We have been working through 13 crystals of space group P6_3mc to find one with a band gap of 4.166 eV, within 0.100 eV, by calculating the band gap of each candidate in turn with PBE0 in VASP. Structural relaxation had already been carried out with PBEsol before these values were calculated.

For each candidate we already had the mean atomic mass, as shown in the following table.

```json
[
  {"candidate": "HgPbTe2", "mean atomic mass (u)": 165.7},
  {"candidate": "MgHgTe2", "mean atomic mass (u)": 120.0},
  {"candidate": "NbInC2", "mean atomic mass (u)": 57.9},
  {"candidate": "ZnTe", "mean atomic mass (u)": 96.5},
  {"candidate": "ZnS", "mean atomic mass (u)": 48.7},
  {"candidate": "HgZnTe2", "mean atomic mass (u)": 130.3},
  {"candidate": "MgS", "mean atomic mass (u)": 28.2},
  {"candidate": "CdTe", "mean atomic mass (u)": 120.0},
  {"candidate": "HgCdTe2", "mean atomic mass (u)": 142.1},
  {"candidate": "MgTe", "mean atomic mass (u)": 76.0},
  {"candidate": "HgS", "mean atomic mass (u)": 116.3},
  {"candidate": "LiRuN", "mean atomic mass (u)": 40.7},
  {"candidate": "CdS", "mean atomic mass (u)": 72.2}
]
```

Since earlier work on crystals of space group P6_3mc found that a higher mean atomic mass usually accompanies a smaller band gap, the candidates were chosen with this in mind.

A first calculation, for MgS, yielded a band gap of 5.278 eV. This is too high, so we turned next to a crystal with a higher mean atomic mass, namely CdS, whose mean atomic mass is 72.2 u. It gave 2.933 eV. A straight line through the last two results puts the target at a mean atomic mass of about 49.1 u. Of the remaining candidates, ZnS comes nearest with 48.7 u, and it gave 4.231 eV. The target of 4.166 eV is therefore met by ZnS, with a value of 4.231 eV, and three runs were needed to find it.